# C (P6_3/mmc): finding the biaxial strain in the (10-10) plane that gives a chosen volume per atom

Which biaxial strain in the (10-10) plane puts the volume per atom of C (P6_3/mmc) at 5.720 Å³, within 0.020 Å³? Calculations with PBE in VASP settle it. Runs are only available at -4.5, -3, -1.5 and 0 %.

At -1.5 % the result is 5.556 Å³. Stretching a crystal usually gives it more volume. With the current value too low, that points to 0 %, and the run there gives 5.718 Å³. That meets the target of 5.720 Å³ within the tolerance, so no further runs are needed.